Searching films with (110) faces that contain gold for a given work function

The aim is to find, among 11 films with (110) faces that contain gold, a crystal whose work function is 4.4 eV to within 0.1 eV. Candidates were calculated one after another using PBEsol in Quantum ESPRESSO.

For each candidate, the mean nearest-neighbour distance has already been calculated. These values are collected below.

| candidate | crystal structure | film | mean nearest-neighbour distance (Å) |
|---|---|---|---|
| InAu(110) | – | 10 Å, Au at the surface | 2.731 |
| LaAu(110) | CsCl type | 10.5 Å | 3.057 |
| Ta2Au(110) | – | 14 Å, Au at the surface | 2.771 |
| AuW(110) | CsCl type | 13.6 Å | 2.738 |
| Ni2AuSn(110) | Heusler | 6.5 Å | 2.594 |
| Au(110) | bcc | 6.9 Å | 2.802 |
| YMgAu2(110) | – | 9 Å, Y at the surface | 2.840 |
| BaMnAu2(110) | P4/mmm | 9.7 Å | 2.862 |
| Ti2CuAu(110) | P4mm | 6.8 Å | 2.595 |
| Mg2CdAu(110) | Heusler | 4.7 Å | 2.819 |
| VZn2Au(110) | P4/mmm | 7.7 Å | 2.620 |

Among films with (110) faces that contain gold, a larger mean nearest-neighbour distance has in earlier results mostly gone together with a smaller work function, and the search makes use of this. The search begins with Mg2CdAu(110), which gives 4.0 eV. The value lies below the target. Ta2Au(110), whose mean nearest-neighbour distance is smaller at 2.771 Å, is therefore calculated next and gives 4.5 eV. Since the value is within the tolerance, this crystal is identified as the one sought, and no further candidates need to be examined.